### Biaxial strain in the (001) plane required for a target in-plane stress in WMo3Te8 (Pm)

Calculations with PBE+D3(BJ), carried out in VASP 6.6.1, were used to determine the biaxial strain in the (001) plane at which the in-plane stress of WMo3Te8 (Pm) equals -1.54 GPa within 0.30 GPa. The search is restricted to the computed settings, namely -2, -1, +1 and +2 %.

At +2 %, the initial calculation yields 3.01 GPa. As more stretching needs more tensile stress, and the value obtained so far was too high, the search continued with +1 %. The result was 1.48 GPa.

A straight line through the last two runs reaches the target at about -1.0 %. The nearest available setting is -1 %, which gives -1.53 GPa. This is within the tolerance, and the search ends here.